Calculations with PBEsol in VASP determine the pressure at which RuP2 (Pnnm) has a volume per atom of 14.012 Å³, to within 0.040 Å³. Runs are available only at 0, 4, 8 and 12 GPa.

The search begins at 8 GPa, with a result of 13.777 Å³. The value is too low. Since pressure lowers the volume per atom, the next setting is 0 GPa, which gives 14.282 Å³. From a straight line through the two latest results, the target is expected near 4.3 GPa. At 4 GPa, the nearest setting available, the result is 14.017 Å³. The target is 14.012 Å³, and this result is within tolerance. The search ends after three runs.